Which of 9 sheets that contain hafnium has a band gap of 2.6 eV, within 0.1 eV? The band gap is calculated with r2SCAN+rVV10 in the unnamed code for one candidate at a time. The mean nearest-neighbour distance of each candidate is known from earlier calculations:

```
candidate            form  mean nearest-neighbour distance (Å)
Hf4BrN4Cl3   single layer                                2.289
Hf4PtTeSeS8  single layer                                2.523
Hf3SnSe2S6   single layer                                2.567
HfSn3S8          3 layers                                2.563
HfBrN        single layer                                2.326
HfSe2            3 layers                                2.669
Hf3SnSe8     single layer                                2.679
Hf4PtSe2S8   single layer                                2.512
HfS2         single layer                                2.543
```

Guide for the choice: in earlier results on sheets that contain hafnium, those with a larger mean nearest-neighbour distance mostly had a smaller band gap.

The first candidate is HfSn3S8, with a band gap of 1.2 eV. The value is too low. Hf4BrN4Cl3, with a smaller mean nearest-neighbour distance of 2.289 Å, comes next and gives 2.6 eV. With a target of 2.6 eV, this crystal meets the criterion, and no further crystals are needed.